At which biaxial strain in the (010) plane does the in-plane stress of VW2MoS8 (Pmm2) reach 3.8 GPa, within 0.4 GPa? This is answered by calculations with PBE+D3(BJ) in VASP. The admissible settings are -1.5, -0.75, +0.75 and +1.5 %, and no values between them are computed.

Starting at −1.5 %, the calculation gives −4.4 GPa. The current value is too low, and more stretching needs more tensile stress. Accordingly, −0.75 % is chosen next. It gives −2.2 GPa. The last two results, joined by a straight line, meet the target at about +1.30 %. At +1.5 %, the available setting closest to this, the result is 4.0 GPa. This meets the target of 3.8 GPa within the tolerance. The search is complete.